Required pressure for a target volume per atom in Hf3TiB4 (Cmmm)

This memo tracks a search on Hf3TiB4 (Cmmm). The pressure is varied until the volume per atom is 12.84 Å³ within 0.04 Å³. All runs use SevenNet-l3i5 in SevenNet. Runs are possible at 0, 3, 6, 9 and 12 GPa only.

First run, at 0 GPa: 13.48 Å³. Current result: too high. From physics, pressure lowers the volume per atom. So the search moves to 6 GPa. Result: 13.06 Å³. By a straight line through the last two results, the target lies at about 9.1 GPa. Closest setting: 9 GPa. It gives 12.87 Å³. The result is close enough to 12.84 Å³. The search ends here, after three runs.